**Choice of pressure for a target change in volume per atom of AlInSbP (Pmm2)**

Target: a change in volume per atom of -2.293 % for AlInSbP (Pmm2), within 0.100 %. The pressure is varied, and each run is calculated with PET-OMat-S in UPET 0.3.1. Runs can be made at 0.5, 1, 1.5 and 2 GPa and at no other settings.

At 0.5 GPa, the first run yields -0.821 %. With the value of the first run too high at the extreme setting, the search can proceed in one direction only. It continues with 1 GPa, giving -1.598 %.

A straight line through the two latest results meets the target near 1.45 GPa, so 1.5 GPa is run next. It gives -2.337 %. The result is within tolerance, which ends the search after three runs.